Using PET-OMat-S+D3(BJ) in UPET, we search for the biaxial strain in the (001) plane at which the mean nearest-neighbour distance of NbCoSn (half-Heusler) equals 2.562 Å, give or take 0.002 Å. Since calculations could be done at -1.5, -0.75, 0, +0.75 and +1.5 % only, the question must be answered among these values.

Starting at +0.75 %, we find 2.570 Å. At present the result is too high. We know that stretching a crystal usually moves its atoms apart, and this points towards -0.75 %. That setting gives 2.552 Å. Drawing a straight line through the last two results, we expect the target near +0.08 %. We therefore run at 0 %, the closest available setting, and obtain 2.561 Å. This lies within the tolerance, so 2.562 Å counts as reached after three runs in total.